Finding the pressure that gives Nb2SnO6 (P-3m1) a wanted minimum direct gap

Question: at what pressure is the minimum direct gap of Nb2SnO6 (P-3m1) equal to 1.31 eV, within 0.02 eV? Method: r2SCAN calculations with VASP. Only the settings 0, 2, 4 and 6 GPa are available for runs.

At 0 GPa, the first result is 1.46 eV.

The first result, taken at an end of the range, was too high. That leaves settings on one side only, so we go on with 2 GPa, which yields 1.37 eV.

A linear estimate from the last two runs points to about 3.3 GPa, so we run at 4 GPa, the closest setting, and get 1.27 eV.

The target of 1.31 eV lies between the results for 2 GPa and 4 GPa, yet both miss the tolerance. We therefore report 4 GPa, the closer one, with 1.27 eV. Drawing a line between the two results, we would reach the target near 3.2 GPa.